The aim is a mean nearest-neighbour distance of 2.38 Å (tolerance 0.01 Å) for MgSc2N (P6_3/mmc), to be reached by adjusting the thickness of a film with (10-10) faces. All runs are carried out with the unnamed plane-wave code at the r2SCAN level. No settings other than 5.5, 8.3, 11.1 and 13.9 Å are available for runs.

The first run, at 11.1 Å, gives 2.40 Å. The value is above the target, and the direction of change is not yet known, so 8.3 Å is tried next. It gives 2.38 Å. The tolerance is met, and no further runs are needed. In all, two runs were made.